We search 9 crystals that contain niobium for a crystal whose formation energy is −1.947 eV/atom to within 0.090 eV/atom. Each candidate is calculated separately with PBE, using Quantum ESPRESSO.

The mean nearest-neighbour distance of each candidate is known from earlier calculations and is listed in the table below.

```
candidate	structure	mean nearest-neighbour distance (Å)
Hf2TiNbN4	Imma	2.2099
TaNbBi2	Imm2	2.8851
NbCu5	P6_322	2.5916
TaNbC2	Imm2	2.2738
NbPb2SbO6	Amm2	2.0042
ZrNbN2	P4/mmm	2.2525
NbAl2	fluorite	2.7055
Na2TaNbO6	P4/mmm	2.1504
TaNbAg2O6	P4/m	2.1157
```

The choice is guided by earlier results for crystals that contain niobium, in which a larger mean nearest-neighbour distance mostly goes with a higher formation energy.

NbAl2 is the first candidate. Its result is 0.447 eV/atom. Since the result is above the target, the next candidate should have a smaller mean nearest-neighbour distance. We choose TaNbAg2O6 (2.1157 Å), which gives −1.909 eV/atom. With this result inside the tolerance, the search stops here, after two runs.